At which thickness of a film with (11-20) faces does the work function of TaN (WC type) reach 4.656 eV, within 0.006 eV? Calculations with LDA in Quantum ESPRESSO are used to find out. Only the settings 4.4, 5.8, 7.3 and 8.7 Å can be computed.

The search begins at 8.7 Å, which gives 4.673 eV. A value too high at the extreme setting leaves settings on one side only. Of these, 5.8 Å comes next. Its result is 4.628 eV. The target is bracketed by the runs at 5.8 Å and 8.7 Å. The run at 7.3 Å, which lies between them, gives 4.657 eV. The target was 4.656 eV. This result is within the tolerance, so no further run is needed.